Finding a crystal with a set formation energy among crystals that contain tantalum

Search over 9 crystals that contain tantalum for a formation energy of -0.340 eV/atom, to within 0.040 eV/atom. Calculations: MACE-MPA-0 in MACE 0.3.16, one crystal at a time.

Earlier calculations already give the mean nearest-neighbour distance of every candidate. Listed below.

```
candidate    structure  mean nearest-neighbour distance (Å)
TaNiH             Amm2                                1.806
TaNbAl12Mo2       Pmmm                                2.653
ZrTaSi4             P2                                2.603
TiTa2NbN4         P2/m                                2.165
TaIrWMo          F-43m                                2.752
TaAlCoRh          P4mm                                2.554
TaNb4N5           Amm2                                2.226
Sr2HfTaO6         I4/m                                2.168
TiTa2Al9          Fmmm                                2.667
```

Past results for crystals that contain tantalum: where the mean nearest-neighbour distance is larger, the formation energy is mostly higher too. Choosing candidates on that basis.

Run 1: TaIrWMo, with a formation energy of -0.090 eV/atom.

That is above the target. Moved to a smaller mean nearest-neighbour distance with TiTa2Al9, at 2.667 Å. Result: -0.360 eV/atom.

TiTa2Al9 gives -0.360 eV/atom, close enough to -0.340 eV/atom. Stopping here, two runs in all.